### Target electron affinity among films that contain oxygen

The aim is to find which of 13 films that contain oxygen has an electron affinity of 2.35 eV, within 0.10 eV. The electron affinity is calculated with WC in SIESTA, one candidate at a time. The calculations use structures relaxed with PBE.

The band gap of each candidate is known from earlier calculations:

| candidate | crystal structure | film | band gap (eV) |
|---|---|---|---|
| Sc2O3(10-11) | R-3c | 4.4 Å | 3.0 |
| In2WO6(001) | P4_2/mnm | 19.3 Å | 1.1 |
| Sr2TiSnO6(100) | I4/m | 11.3 Å | 2.6 |
| HfO2(100) | P4_2/nmc | 5.4 Å | 2.6 |
| GaInO3(0001) | R-3 | 4.8 Å | 1.3 |
| Y2Si2SO6(110) | – | 11 Å, S at the surface | 4.2 |
| Bi4PClO4(010) | C2/m | 7.8 Å | 1.0 |
| AlInCu2O4(010) | C2/m | 4.6 Å | 0.4 |
| LiNbO3(11-20) | R3c | 5.2 Å | 3.5 |
| NaCuO2(010) | C2/m | 6.9 Å | 0.4 |
| La2LuYO6(11-20) | P3m1 | 3.8 Å | 3.1 |
| Na2TaNbO6(11-20) | R-3 | 5.5 Å | 3.4 |
| TiO2(001) | P2_1/c | 5.0 Å | 2.8 |

Among films that contain oxygen, a larger band gap has mostly gone with a smaller electron affinity in earlier results. The search uses this as a guide.

First, NaCuO2(010) is calculated: 3.67 eV. Since the value exceeds the target, GaInO3(0001) follows, with a larger band gap (1.3 eV) and a result of 4.05 eV. With GaInO3(0001), the result moved away from the target despite its band gap. The band gap is thus only a partial guide, and the search proceeds. Since the value exceeds the target, Na2TaNbO6(11-20) follows, with a larger band gap (3.4 eV) and a result of 2.38 eV. The result meets the target of 2.35 eV within tolerance, and the search ends with this crystal after three runs.